**Determination of the share of Al replaced by Zn at which AlGaO3 (R-3) attains a specified maximum gap near the Fermi level**

Which share of Al replaced by Zn gives AlGaO3 (R-3) a maximum gap near the Fermi level of 5.06 eV, to a tolerance of 0.04 eV? Runs with r2SCAN+D3(BJ) in the unnamed code settle the question. Results can be obtained at 0, 7.14, 12.5 and 25 % and at no other setting.

The initial run is made at 7.14 % and gives 4.52 eV.

The value falls short of the target. As one run does not reveal the direction, 0 % is tried next, giving 5.07 eV. The result meets the target within the tolerance, and the search stops here, after two runs.